**Search over strain along [100] under uniaxial stress for a target volume per atom of Ge9Pb (Imm2)**

The aim was to find the strain along [100] under uniaxial stress at which the volume per atom of Ge9Pb (Imm2) reached 25.563 Å³, within 0.020 Å³. Each run was a GFN1-xTB calculation in tblite. The settings open to the runs were limited to -4.5, -3, -1.5 and 0 %.

The search began at -4.5 %, which gave 25.234 Å³. At this point the result was too low. It is known that stretching a crystal usually gives it more volume, so the search moved to -1.5 %. This gave 25.573 Å³. Since this lay within the tolerance, the search was complete. Interpolating between the runs put exactly 25.563 Å³ at about -1.59 %.